**Biaxial strain in the (0001) plane as a means of setting the volume per atom of RbKSn2O3 (R-3m)**

The aim is to determine the biaxial strain in the (0001) plane for which RbKSn2O3 (R-3m) attains a volume per atom of 21.492 Å³, within a tolerance of 0.040 Å³. The calculations are carried out in SevenNet 0.13.0 with SevenNet-0+D3(BJ). Calculations are available only at the following settings: -1, -0.5, 0, +0.5 and +1 %.

At +1 %, the initial calculation yields 22.149 Å³. So far the result is too high. It is known that stretching a crystal usually gives it more volume. The search therefore moves to +0.5 %, which yields 21.933 Å³.

Linear estimation from the two latest results suggests a setting of about -0.52 %. The nearest one available, -0.5 %, returns 21.503 Å³. This is close enough to the target of 21.492 Å³ to satisfy the tolerance. The search therefore ends, having required three runs.